### Selecting from point defects in crystals that contain gallium by defect formation energy

This section looks for a crystal among 13 point defects in crystals that contain gallium whose defect formation energy is 3.5 eV, within 0.1 eV. Candidates are calculated one after another with r2SCAN in GPAW. For each candidate, the outward shift of the neighbours is already known from earlier calculations:

| candidate | crystal structure | defect | mean outward shift of neighbours (Å) |
|---|---|---|---|
| AlGaCu | half-Heusler | Ga vacancy, cell of 23 atoms | 0.020 |
| Al3GaSbAs3 | R3m | As-on-Ga antisite, cell of 32 atoms | 0.122 |
| AlGa2As3 | Cmc2_1 | Al-on-As antisite (next to 1 Al and 3 Ga), cell of 24 atoms | 0.053 |
| AlGa2Sb3 | Pm | Sb vacancy (site 4 of 6), cell of 23 atoms | -0.180 |
| GaB5As6 | Pmm2 | B vacancy (site 3 of 3), cell of 23 atoms | 0.060 |
| LuGa3 | Cu3Au type | Ga-on-Lu antisite, cell of 32 atoms | -0.059 |
| GaAlAs2 | R3m | As vacancy (next to 4 Ga), cell of 31 atoms | -0.120 |
| Al2GaInSe6 | R3 | Se vacancy (site 1 of 2), cell of 29 atoms | -0.021 |
| GaB2As3 | Imm2 | As-on-Ga antisite, cell of 30 atoms | 0.131 |
| GaInAs2 | R3m | In-on-Ga antisite, cell of 28 atoms | 0.133 |
| Zr2Ga | I4/mcm | Zr-on-Ga antisite, cell of 24 atoms | 0.057 |
| Li2Ga2SiGe | P-4m2 | Si vacancy, cell of 23 atoms | 0.122 |
| Al2GaAs3 | P3m1 | As vacancy (next to 3 Al and 1 Ga), cell of 23 atoms | -0.157 |

The choice of candidates follows a pattern seen in earlier results for point defects in crystals that contain gallium: a larger outward shift of the neighbours mostly comes with a lower defect formation energy.

The first candidate is the As-on-Ga antisite in Al3GaSbAs3, and its defect formation energy comes out as 1.9 eV. Too low. The search turns to the Se vacancy in Al2GaInSe6, whose outward shift of the neighbours of -0.021 Å is smaller, and finds 2.1 eV. With the result too low, the As vacancy in Al2GaAs3 follows, having a smaller outward shift of the neighbours of -0.157 Å. It gives 4.2 eV. A straight line through the last two results puts the target at an outward shift of the neighbours of about -0.112 Å. Of the remaining candidates, the As vacancy in GaAlAs2 comes nearest (-0.120 Å), and it gives 3.6 eV. The search ends here, since this crystal meets the target of 3.5 eV.